Searching over pressure for a target volume per atom in WTeS (P-6m2)

The task is to find the pressure at which WTeS (P-6m2) has a volume per atom of 20.20 Å³. A result within 0.09 Å³ counts. We use PET-MAD-S 1.6+D3(BJ) in UPET. We can only run the calculation at a fixed set of settings. These are 0, 1.5, 3 and 6 GPa.

First try: 0 GPa. This gives 21.24 Å³. Physics tells us that pressure lowers the volume per atom. The value is too high, so we step to 1.5 GPa. The result is 20.66 Å³. A linear estimate gives about 2.7 GPa. We pick 3 GPa, the closest available setting. The run gives 20.17 Å³. That meets the tolerance. No further runs are needed.